For Al2GaInN4 (P-42m), the pressure is sought at which the volume per atom equals 11.952 Å³, within 0.020 Å³. Calculations with PBE, carried out in Quantum ESPRESSO 7.5, provide the answer. It should be understood that results can be obtained solely at 0, 2.5, 5 and 7.5 GPa.

The first run, at 7.5 GPa, gives 11.652 Å³. At this stage the result is too low. It is known that pressure lowers the volume per atom, and the search therefore moves to 5 GPa, where the value is 11.803 Å³. A straight line through the last two runs reaches the target at about 2.5 GPa. The nearest available setting is 2.5 GPa, which gives 11.964 Å³. The deviation from the target is within the tolerance, and the search ends here.

For reference, every run is collected below in the order of execution.

```
pressure (GPa),volume per atom (Å³)
7.5,11.652
5,11.803
2.5,11.964
```